The aim was to find the biaxial strain in the (010) plane at which the band gap of Ga2SiO5 (Pnma) reached 3.386 eV, within 0.010 eV. Calculations with PBE in Quantum ESPRESSO 7.5 were used. Runs were possible only at -3, -2, -1 and 0 %.

At −2 %, the first run gave 3.334 eV. Since the result was too low and the direction was not yet known, a run at −3 % was added. It returned 3.387 eV. This was close enough to 3.386 eV to end the search. In total it took two runs.